The strain along [001] under uniaxial stress that gives Cd2WMoO8 (P2) a chosen minimum direct gap

The target is a minimum direct gap of 2.59 eV for Cd2WMoO8 (P2), within 0.01 eV. The setting to vary is strain along [001] under uniaxial stress. Each run uses PBE in CP2K. The settings at which a calculation may be performed are restricted to -2.4, -1.2, 0, +1.2 and +2.4 %.

The first run is at 0 %. It gives 2.53 eV.

The result falls short of the target. A second run is needed to find the direction. At -2.4 % the value is 2.59 eV.

The value is close enough to the target. No further runs are needed.